**Data for FeNiPdPt (P4/mmm): strain normal to the plane against biaxial strain in the (001) plane**

Sought: the biaxial strain in the (001) plane that gives FeNiPdPt (P4/mmm) a strain normal to the plane of -3.34 %, within 0.30 %. All runs were made with PBEsol in VASP. No settings other than -2.4, -1.2, +1.2 and +2.4 % were considered in the calculations.

The first run, at +1.2 %, gives -1.55 %. The next run used +2.4 %, which gave -3.14 %. This setting was chosen on the side indicated by physics, since a crystal that is stretched in a plane usually gets thinner across it and the preceding value was too high. The target -3.34 % is thereby reached within the tolerance, and no further runs were made.